The aim was to find the biaxial strain in the (11-20) plane at which the volume per atom of Al3P2N (P3m1) reached 16.676 Å³, within 0.030 Å³. This was done with PBEsol calculations in VASP. Runs were possible at -1.6, -0.8, 0, +0.8 and +1.6 % and at no intermediate or further settings.

The search began at 0 %, which gave 16.835 Å³. The value so far was too high. Since stretching a crystal usually gives it more volume, the next run used -1.6 %, which gave 16.512 Å³. Drawing a straight line through the last two results placed the target near -0.79 %. The closest setting available was -0.8 %, and it gave 16.672 Å³. This met the target within the tolerance, which concluded the search.